# Finding the biaxial strain in the (001) plane that gives Ta2W3Si8Ge2 (Fmm2) the required volume per atom

To find the biaxial strain in the (001) plane that gives Ta2W3Si8Ge2 (Fmm2) a volume per atom of 14.300 Å³ (within 0.030 Å³), we ran a series of PBEsol calculations in the unnamed code. Only the settings 0, +1, +2 and +3 % can be used here, so any value in between has to be judged from these runs.

The first run, at 0 %, gives 14.056 Å³. At this point the result is too low. It is known that stretching a crystal usually gives it more volume. Following that, the next run uses +2 %, and the value there is 14.513 Å³.

From a linear estimate through the last two points, the target should be reached at roughly +1.1 %. Running at the nearest setting, +1 %, gives 14.281 Å³. That result is close enough to the target, and the search ends.